Which of 10 crystals of space group Im-3 has a shear modulus of 73.65 GPa, within 3.00 GPa? We calculate the shear modulus with PET-OMat-S in UPET, one candidate at a time.

Each candidate's mean nearest-neighbour distance has been calculated before. The values are listed below.

```
candidate  mean nearest-neighbour distance (Å)
TaAl12                                    2.77
IrSb3                                     2.65
TiGa12                                    2.82
IrP3                                      2.27
IrAs3                                     2.48
Ga12W                                     2.78
CaRu4Sb12                                 2.69
NbGa12                                    2.83
Ga12Mo                                    2.79
CaCu4Sb12                                 2.75
```

In crystals of space group Im-3, mean nearest-neighbour distance and shear modulus mostly move in opposite directions: a larger mean nearest-neighbour distance goes with a lower shear modulus. Earlier results show this, and we use it here.

The search begins with NbGa12, which gives 16.39 GPa. The result is below the target. Next: a crystal with a smaller mean nearest-neighbour distance, namely IrAs3 (2.48 Å). Result: 74.54 GPa. The result is within the tolerance of the target. We have found the crystal.